The question is which biaxial strain in the (001) plane brings the density of AlGaO3 (Cm) to 4.90 g/cm³, within 0.01 g/cm³. It is answered with PET-OMAD-S in UPET. Values are available at -4.5, -3, -1.5 and 0 %. Other settings have no entries.

The first run, at 0 %, gives 4.81 g/cm³. So far the result is too low. We know that stretching a crystal usually lowers its density. This points to −3 %, which gives 5.00 g/cm³.

Drawing a straight line through the last two results puts the target near −1.4 %. The closest setting we can use is −1.5 %. The result is 4.91 g/cm³. That is within the tolerance. In total the search took three runs.